We look among 14 crystals that contain copper for a minimum direct gap of 1.938 eV, within 0.070 eV. The minimum direct gap is computed for a single candidate at a time, using MS2 in GPAW 26.7.0. Before these calculations, the structures had been relaxed with PBEsol. One property is known from the start: the mean atomic mass. The table lists it for every candidate.

```
candidate    structure  mean atomic mass (u)
Ga2Cu2SeS3          C2                 55.21
AlCuO2        P6_3/mmc                 30.63
GaInCu2O4        P-3m1                 46.95
TaCu3Te2Se2       Cmm2                 98.09
AlGaCu2O4        P-3m1                 35.97
Cu2O             Pn-3m                 47.70
Al2Cu2SeS3          C2                 44.53
NaLiCu2Se2        P4mm                 52.49
Ta2CuAgO6          R32                 62.93
ScGaCu2O4        P-3m1                 38.22
TaNbCu6Te8       P-42m                104.75
CuScO2            R-3m                 35.12
ScInCu2O4         C2/m                 43.86
NbCu3Se4         P-43m                 74.93
```

Among crystals that contain copper, a higher mean atomic mass mostly goes with a smaller minimum direct gap, according to earlier results. The search uses this to pick the next candidate. Ga2Cu2SeS3 comes first. It gives 0.816 eV. Too low. AlCuO2 has a lower mean atomic mass, namely 30.63 u, so it comes next. It gives 2.385 eV. Fitting a straight line to the last two results gives a mean atomic mass of about 37.63 u. So ScGaCu2O4 is next, at 38.22 u. Its result is 1.925 eV. This is the crystal the search was looking for.